Among 9 germanium vacancies in crystals that contain oxygen, one with a defect formation energy of 10.867 eV within 0.070 eV is sought. PET-OMat-S calculations in UPET 0.3.1 treat one candidate at a time.

Known maximum shift of a host atom of the candidates, from earlier calculations:

```
candidate   crystal structure                                      defect  max. shift of a host atom (Å)
ZnCdGeSnO6                 R3                Ge vacancy, cell of 39 atoms                            0.9
HfGe2SnO8                C222                Ge vacancy, cell of 35 atoms                            0.5
Mg2GeSnO6                  R3                Ge vacancy, cell of 39 atoms                            0.3
GeSnO4                   Cmmm                Ge vacancy, cell of 23 atoms                            0.3
Cd2GeSnO6                  R3                Ge vacancy, cell of 39 atoms                            0.5
SiGe3O8                  P2/m  Ge vacancy (site 1 of 2), cell of 47 atoms                            0.1
ZnCdGe2O6                  R3  Ge vacancy (site 2 of 2), cell of 39 atoms                            0.6
MgZnSiGeO6                 R3                Ge vacancy, cell of 39 atoms                            0.4
BaCaGe2O6              P4/mmm                Ge vacancy, cell of 39 atoms                            0.3
```

In earlier results for germanium vacancies in crystals that contain oxygen, those whose maximum shift of a host atom is larger mostly have a lower defect formation energy. The selection follows this rule, restricted to germanium vacancies in crystals that contain oxygen.

The search begins with the Ge vacancy in MgZnSiGeO6, whose defect formation energy comes out at 9.474 eV. The result falls short of the target. Next is the Ge vacancy in Mg2GeSnO6, whose maximum shift of a host atom is smaller at 0.3 Å, and it gives 10.579 eV. The next candidate, the Ge vacancy in SiGe3O8, has a smaller maximum shift of a host atom of 0.1 Å and gives 10.880 eV. The value lies within the tolerance, so this crystal is the answer to the search.